**PbSe (rock salt): locating a target volume per atom as a function of isotropic strain**

This search addresses the isotropic strain at which PbSe (rock salt) attains a volume per atom of 27.15 Å³ (tolerance 0.01 Å³), using the unnamed plane-wave code at the PBE level. The accessible settings were limited to -3.35, -3.29, 0, +0.29, +0.69 and +2 %, and no intermediate values were considered.

An initial run at +0.29 % yields 30.31 Å³.

The current value was too high. Given that a stretched lattice has more volume per atom, a run at -3.29 % was carried out, and 27.18 Å³ was found.

A linear estimate from the last two runs places the target near -3.324 %, so the closest available setting, -3.35 %, is used next and yields 27.13 Å³.

No setting meets the tolerance. The neighbouring settings -3.35 % and -3.29 % give results either side of the target of 27.15 Å³, but neither lies close enough. The nearer is -3.35 %, with 27.13 Å³, and a straight line between the two results reaches 27.15 Å³ at about -3.326 %.